We search 11 crystals of space group P4/mmm for an elastic constant C33 of 322 GPa, with a tolerance of 10 GPa. Candidates are calculated one by one using PBEsol in VASP.

The table below lists the volume per atom of each candidate from earlier calculations.

```json
[
  {"candidate": "CsCd4P3", "volume per atom (Å³)": 25.229},
  {"candidate": "HgPbSe2", "volume per atom (Å³)": 25.619},
  {"candidate": "Ti2Al5Mo", "volume per atom (Å³)": 15.325},
  {"candidate": "Rb2TaNbO6", "volume per atom (Å³)": 13.059},
  {"candidate": "TaAl2Rh", "volume per atom (Å³)": 14.980},
  {"candidate": "KYSn2O6", "volume per atom (Å³)": 13.038},
  {"candidate": "HfTaCN", "volume per atom (Å³)": 11.163},
  {"candidate": "TiAl2Ag", "volume per atom (Å³)": 15.712},
  {"candidate": "Sr2InSbO6", "volume per atom (Å³)": 13.712},
  {"candidate": "TaAlCo2", "volume per atom (Å³)": 12.466},
  {"candidate": "Zr3Pd5", "volume per atom (Å³)": 17.131}
]
```

Within crystals of space group P4/mmm, earlier results show that the elastic constant C33 is mostly lower when the volume per atom is larger. Candidates are chosen with this in mind.

We start with HfTaCN and obtain an elastic constant C33 of 666 GPa.

This is too high, so the next candidate has a larger volume per atom: CsCd4P3, with 25.229 Å³. It gives 44 GPa.

The value is too low. Zr3Pd5, with a smaller volume per atom of 17.131 Å³, comes next and gives 281 GPa.

The last two results, joined by a straight line, point to a volume per atom near 15.730 Å³. Running TiAl2Ag, whose volume per atom of 15.712 Å³ is the nearest among those left, gives 136 GPa.

TiAl2Ag went the wrong way relative to the target. The volume per atom does not tell the whole story, so the search continues. Since the value is below the target, the next choice is TaAlCo2, whose volume per atom is smaller at 12.466 Å³. The result is 324 GPa.

The search ends with this crystal, which meets the target after five runs.